### Biaxial strain in its plane and the minimum direct gap of MoSeS (single layer)

We seek the biaxial strain in its plane for which the calculated minimum direct gap of MoSeS (single layer) equals 1.31 eV within 0.01 eV. All runs use GFN1-xTB in tblite. Runs can be carried out at 0, +0.5, +1 and +2 %, and at no other setting.

We begin at 0 %, which yields 1.37 eV. An extreme setting was used first, and the value it produced is above the target. Because no setting lies further out, the search proceeds inward to +0.5 %, which gives 1.31 eV. This meets the target: at +0.5 %, the value is 1.31 eV. The search took two runs.